### Finding the pressure that gives Ti (P6/mmm) a chosen longitudinal speed of sound

For Ti (P6/mmm), we look for the pressure at which the longitudinal speed of sound comes to 6.63 km/s, within 0.02 km/s. Each run is a calculation with PBEsol in VASP. Calculations are available only at the following settings: 0, 3, 6 and 12 GPa.

We start at 0 GPa and obtain 6.51 km/s.

Since the first run already sat at one end of the range of settings and its value was too low, the remaining candidates all lie on one side of it. Of these, 6 GPa comes next, and it gives 6.74 km/s.

A linear estimate from the last two runs puts the target at about 3.1 GPa. The nearest setting we can use is 3 GPa, and it gives 6.63 km/s.

With this, the target of 6.63 km/s is met within the tolerance, and the search is complete.